### Searching crystals that contain molybdenum for a target formation energy

Which of 13 crystals that contain molybdenum has a formation energy of -2.504 eV/atom, within 0.100 eV/atom? We calculate the formation energy for one candidate at a time, with RPBE in SIESTA.

Each candidate comes with a known mean atomic mass, listed below.

```
candidate    structure  mean atomic mass (u)
ZrMoO4F2          Pmmm                    36
Mo2SiGe3          Amm2                    73
WMo               Cmmm                   140
TaNbMo            I4mm                   123
CsScWMoO8         P3m1                    49
NbMo7             C2/m                    96
WMo             P4/mmm                   140
Co6WMo           P-6m2                    79
MoSiC2           P-4m2                    37
NbWMo2            Imm2                   117
MoSnO4F2          Pmmm                    40
HfMo2      cubic Laves                   123
WMo               R-3m                   140
```

The choice follows a trend from earlier results for crystals that contain molybdenum: a higher mean atomic mass mostly comes with a higher formation energy.

The search begins with WMo (R-3m), at a formation energy of 0.400 eV/atom.

The result lies above the target. The next candidate needs a lower mean atomic mass. We take ZrMoO4F2 (36 u) and get -2.569 eV/atom.

This is the crystal we are looking for, so the search ends.